Target: an electron affinity of 4.53 eV (tolerance 0.07 eV) among 15 films that contain aluminium. I run r2SCAN in VASP on one candidate after another. I did not relax the structures with the method used for these numbers. They were relaxed with PBE first. The band gap of every candidate is known from earlier calculations. I list them here.

<table>
<tr><th>candidate</th><th>crystal structure</th><th>film</th><th>band gap (eV)</th></tr>
<tr><td>Al2O3(100)</td><td>C2/m</td><td>11.6 Å</td><td>5.0</td></tr>
<tr><td>Al2Ga2InAs5(010)</td><td>Cm</td><td>4.1 Å</td><td>2.1</td></tr>
<tr><td>Al5GaSb6(010)</td><td>Cm</td><td>13.2 Å</td><td>0.9</td></tr>
<tr><td>Al3AsP2(010)</td><td>Imm2</td><td>11.8 Å</td><td>1.4</td></tr>
<tr><td>AlN(10-10)</td><td>wurtzite</td><td>13.6 Å</td><td>3.1</td></tr>
<tr><td>Al3GaPN3(11-20)</td><td>P3m1</td><td>6.6 Å</td><td>1.5</td></tr>
<tr><td>Al2CO(11-20)</td><td>P-6m2</td><td>6.9 Å</td><td>2.6</td></tr>
<tr><td>AlIn2Sb2As(11-20)</td><td>P3m1</td><td>6.7 Å</td><td>0.6</td></tr>
<tr><td>Al5As4P(11-20)</td><td>R3m</td><td>8.0 Å</td><td>1.5</td></tr>
<tr><td>Al2Ga3P5(11-20)</td><td>R3m</td><td>7.8 Å</td><td>1.6</td></tr>
<tr><td>Al2InP3(100)</td><td>Cmc2_1</td><td>17.9 Å</td><td>2.0</td></tr>
<tr><td>AlGaBiSb(11-20)</td><td>–</td><td>9 Å, Bi at the surface</td><td>0.8</td></tr>
<tr><td>AlGa2SbAs2(010)</td><td>Cm</td><td>8.4 Å</td><td>1.2</td></tr>
<tr><td>Al2InSb2As(11-20)</td><td>P3m1</td><td>8.7 Å</td><td>1.1</td></tr>
<tr><td>Al3SbAs2(11-20)</td><td>P3m1</td><td>8.3 Å</td><td>1.2</td></tr>
</table>

In earlier results for films that contain aluminium, band gaps and electron affinities mostly move in opposite directions, a larger band gap with a smaller electron affinity. That guides which candidate I try.

I begin with Al2CO(11-20) and get 2.74 eV. That is below the target. I move to a smaller band gap and take AlIn2Sb2As(11-20) (0.6 eV), which gives 4.49 eV. It matches 4.53 eV within the tolerance, so this is the crystal I wanted.